### Which of the crystals of space group P-4m2 has the wanted mean nearest-neighbour distance?

Which of 9 crystals of space group P-4m2 has a mean nearest-neighbour distance of 2.37 Å, within 0.02 Å? We calculate the mean nearest-neighbour distance for one candidate at a time with vdW-DF3-opt2 in Quantum ESPRESSO 7.5.

Each candidate's mean atomic mass is known in advance, as the following table shows.

| candidate | mean atomic mass (u) |
|---|---|
| AlCo2SiGe2 | 53.03 |
| MgZnS2 | 38.45 |
| Ti2NiPtGe2 | 82.46 |
| GaAgSe2 | 83.88 |
| HgCdSe2 | 117.74 |
| ZrHfO4 | 55.62 |
| B2AsN | 27.64 |
| Zn2SeS | 60.45 |
| GaAgTe2 | 108.20 |

Among crystals of space group P-4m2, earlier results indicate that the mean atomic mass and the mean nearest-neighbour distance tend to rise together. This is used to guide the choice.

First up is AlCo2SiGe2, which gives 2.40 Å. The last result is too high, which points to a crystal with a lower mean atomic mass. For MgZnS2, with 38.45 u, we get 2.37 Å. That settles it: this is the crystal the search set out to find.